Crystals of three elements: locating a target elastic constant C44

Calculations with rVV10 in VASP, done one candidate at a time, are used to find which of 14 crystals of three elements has an elastic constant C44 of 34.2 GPa within 1.0 GPa. Below, the volume per atom of each candidate is given as found in earlier calculations.

```
candidate         structure  volume per atom (Å³)
MgAsSe3                 R-3                25.636
Ga4TeSe3               P3m1                27.323
Ge4Se3S                 R3m                24.074
WMoS4                 P-6m2                18.559
W3MoTe8               P-6m2                26.802
MoTeSe               P6_3mc                23.868
GeSnO2               P4/nmm                16.804
Zn2Al2Se5             P-3m1                23.454
ZrTeSe               P6_3mc                29.184
CdCoSe2               P-4m2                24.429
Al2Cd2Se5             P-3m1                25.597
WMoSe4                P-6m2                21.474
NiH2O2                P-3m1                 7.843
BaTiO3     cubic perovskite                13.149
```

Within crystals of three elements, earlier results link a larger volume per atom to a lower elastic constant C44 in most cases, which guides the choice of candidates.

1. The first candidate is Ge4Se3S, with an elastic constant C44 of 26.0 GPa.
2. The value is below the target. A candidate with a smaller volume per atom, WMoSe4 at 21.474 Å³, gives 14.1 GPa.
3. Against expectation, the result for WMoSe4 moves away from the target, so volume per atom is not the only influence. Since the result falls short of the target, GeSnO2 follows, its volume per atom being smaller at 16.804 Å³. The result is 22.1 GPa.
4. The last two points, taken on a straight line, suggest a volume per atom of about 9.741 Å³. The best remaining match is NiH2O2, with 7.843 Å³, and its result is 33.7 GPa.

This crystal matches the target of 34.2 GPa and is the one that was looked for. The search ends after four runs.